Target: minimum direct gap of 1.48 eV (tolerance 0.06 eV). Candidates: 11 crystals of space group Imm2. Method: WC, FLEUR, one candidate per run. Crystal structures were relaxed with PBEsol before these calculations.

The following table lists the known mean atomic mass of each candidate.

| candidate | mean atomic mass (u) |
|---|---|
| MgZn3O4 | 35.56 |
| Sc2AlN3 | 26.49 |
| Ga2B3P5 | 32.67 |
| SrTi2PbO6 | 48.65 |
| Al2GaAsP2 | 43.43 |
| Ga2InP3 | 57.86 |
| GaIn2AsP2 | 72.71 |
| ScGaInN3 | 45.25 |
| YSc2In2N5 | 47.85 |
| TaNbN2 | 75.47 |
| AlGaInP3 | 50.74 |

Earlier results for crystals of space group Imm2 show that those with a higher mean atomic mass mostly have a smaller minimum direct gap. This guides the choice of candidates. First calculated: GaIn2AsP2, with a minimum direct gap of 0.46 eV. The value is too low. YSc2In2N5, whose mean atomic mass is lower at 47.85 u, is calculated next and gives 1.24 eV. Fitting a straight line to the last two points gives a mean atomic mass of about 40.20 u. Al2GaAsP2, at 43.43 u, is the nearest match left. It yields 1.51 eV. With 1.51 eV, Al2GaAsP2 meets the target of 1.48 eV after three runs.